The aim was to find the strain along [001] under uniaxial stress for which ThGa4Co (Cmcm) has a volume per atom of 18.00 Å³, to a tolerance of 0.01 Å³. Calculations were carried out with PET-OMat-S in UPET. Runs are available at -4.5, -3, -1.5 and 0 % and at no other settings.

We began at 0 %, which yielded 18.08 Å³. The value obtained so far was too high. Since stretching a crystal usually gives it more volume, the next run used -1.5 %, which gave 18.00 Å³. With this value inside the tolerance, the search was concluded.